### Searching films that contain gallium for a wanted ionisation energy

Here is the question. Which of these 13 films that contain gallium has an ionisation energy of 4.911 eV, within 0.090 eV? We calculate the ionisation energy one candidate at a time, with LDA in GPAW 26.7.0. Before these calculations, the crystal structures had been relaxed. The method for that was PBEsol. From earlier calculations, we already know the band gap of each candidate. Here they are.

```json
[
  {"candidate": "GaBSb2(11-20)", "crystal structure": "R3m", "film": "8.0 Å", "band gap (eV)": 0.36},
  {"candidate": "Ga2InN3(110)", "crystal structure": "–", "film": "10 Å, In at the surface", "band gap (eV)": 0.20},
  {"candidate": "GaAlN2(110)", "crystal structure": "–", "film": "10 Å, Al at the surface", "band gap (eV)": 0.58},
  {"candidate": "Ga3SbAsP(11-20)", "crystal structure": "P3m1", "film": "6.1 Å", "band gap (eV)": 0.17},
  {"candidate": "GaAgTe2(110)", "crystal structure": "I-42d", "film": "6.7 Å", "band gap (eV)": 0.78},
  {"candidate": "Ga2SbAs(110)", "crystal structure": "–", "film": "9 Å, As at the surface", "band gap (eV)": 0.54},
  {"candidate": "AlGaO3(001)", "crystal structure": "C2/m", "film": "11.1 Å", "band gap (eV)": 1.87},
  {"candidate": "Ga2InP3(010)", "crystal structure": "Imm2", "film": "11.8 Å", "band gap (eV)": 0.83},
  {"candidate": "GaNO4(100)", "crystal structure": "I-4", "film": "6.8 Å", "band gap (eV)": 2.45},
  {"candidate": "Ga2BiSb(110)", "crystal structure": "–", "film": "9 Å, Sb at the surface", "band gap (eV)": 0.24},
  {"candidate": "GaAlSb2(11-20)", "crystal structure": "R3m", "film": "8.7 Å", "band gap (eV)": 0.65},
  {"candidate": "Al2GaAs2P(11-20)", "crystal structure": "P3m1", "film": "4.0 Å", "band gap (eV)": 1.83},
  {"candidate": "AlGaInAs3(10-10)", "crystal structure": "–", "film": "7 Å, As at the surface", "band gap (eV)": 0.89}
]
```

Here is a rule of thumb for films that contain gallium. When the band gap is larger, the ionisation energy is mostly higher, too. Earlier results support this, and we use it to choose.

The search begins with Al2GaAs2P(11-20). Its ionisation energy is 5.809 eV. The value is above the target. Next comes a crystal with a smaller band gap: AlGaInAs3(10-10), at 0.89 eV. Its result is 5.037 eV. The last two results define a straight line. That line reaches the target near a band gap of 0.74 eV. So we take GaAgTe2(110), at 0.78 eV, and get 5.466 eV. With GaAgTe2(110), we got further from the target. The rule of thumb did not hold here. The band gap clearly is not the whole story. To lower the result, GaBSb2(11-20), with a smaller band gap of 0.36 eV, is calculated next: 4.752 eV. Use the last two results for a linear estimate. It gives a band gap near 0.45 eV. The best match left is Ga2SbAs(110), at 0.54 eV, which gives 4.933 eV. This is close enough to 4.911 eV. So this crystal is the one we wanted.